The question is at which thickness of a film with (11-20) faces the mean nearest-neighbour distance of GaSb (wurtzite) reaches 2.650 Å, within 0.001 Å. Calculations with SevenNet-l3i5 in SevenNet answer it. Runs can be carried out at 6.5, 8.6, 10.8 and 12.9 Å and at no other settings.

We begin with a run at 8.6 Å. This gives 2.641 Å. The result is below the target. A single run gives no direction. So a second run follows at 10.8 Å, and it gives 2.650 Å. The result lies within the tolerance. The search took two runs in total.